Here the goal is a density of 5.160 g/cm³ for Ge2TeS (Cm), to within 0.010 g/cm³, by adjusting the biaxial strain in the (001) plane. I did the calculations with PBE in CP2K. I can only run the calculations at -2, -1, 0, +1 and +2 %, so the answer has to come from one of those settings.

At 0 % the first calculation gives 5.040 g/cm³. So far the value is too low. We know that stretching a crystal usually lowers its density, so the next setting I tried was −2 %. It gave 5.162 g/cm³. That is within the tolerance, so I stopped there. For exactly 5.160 g/cm³, interpolation between the runs gives about −1.97 %.